## Searching among crystals that contain sodium for a chosen effective hole mass

We want to find, among 8 crystals that contain sodium, one whose effective hole mass is 0.49 mₑ to within 0.04 mₑ. Each candidate is calculated in turn with PBE+D3(BJ) in CP2K 2026.2. We begin from the minimum direct gap of each candidate, known from earlier calculations and shown in the table below.

```
candidate,structure,minimum direct gap (eV)
Na2Te,antifluorite,2.156
NaSbTe2,R-3m,0.989
NaBr,rock salt,4.151
KNa2SbBr6,P4/m,0.753
NaBCl4,Cmcm,5.798
NaLaSO,P4/nmm,3.203
Rb3Na2Br5,I4/mmm,3.744
Na3Sb,P6_3/mmc,0.388
```

Earlier results help here. Among crystals that contain sodium, those whose minimum direct gap is larger mostly have an effective hole mass that is larger, and this guides the choice. The first candidate is NaLaSO, and its effective hole mass comes out as 0.73 mₑ. Being above the target, this points to a smaller minimum direct gap, so we try Na2Te at 2.156 eV. It yields 0.63 mₑ. From a linear estimate based on the last two candidates, a minimum direct gap of about 0.690 eV should meet the target. The nearest remaining crystal is KNa2SbBr6, with 0.753 eV, and its result is 0.47 mₑ. It matches the target of 0.49 mₑ, and the search stops with this crystal.